Which value of the share of In replaced by Ga gives InTe (I4/mcm) the wanted lattice parameter a

The aim was a lattice parameter a of 8.0950 Å for InTe (I4/mcm), within 0.0100 Å, by varying the share of In replaced by Ga. Calculations used LDA in SIESTA. Only 0, 25, 50, 75 and 100 % are available as settings for the runs.

A first calculation at 75 % yields 7.9288 Å. The value falls short of the target. A second run at 50 % gives 8.0640 Å. The step was in the right direction but too short. A run at 25 % gives 8.0900 Å. The result is close enough to 8.0950 Å, so no further runs were needed.